Aim: find the biaxial strain in the (100) plane at which Ba2YCu5S6 (C2/m) has a minimum direct gap of 1.128 eV (tolerance 0.005 eV). Method: PBEsol, run in SIESTA 5.4.2. Structures were relaxed beforehand with PBE. Possible settings for the runs: -1.5, -0.75, 0, +0.75 and +1.5 % only.

At +0.75 % the result is 1.106 eV.

That is below the target. With only one point the direction is unclear, so a second run at -0.75 %, giving 1.059 eV.

A straight line through the last two runs reaches the target at about +1.45 %. Nearest available setting is +1.5 %, which gives 1.127 eV.

This is close enough to 1.128 eV, so the search ends here, after three runs.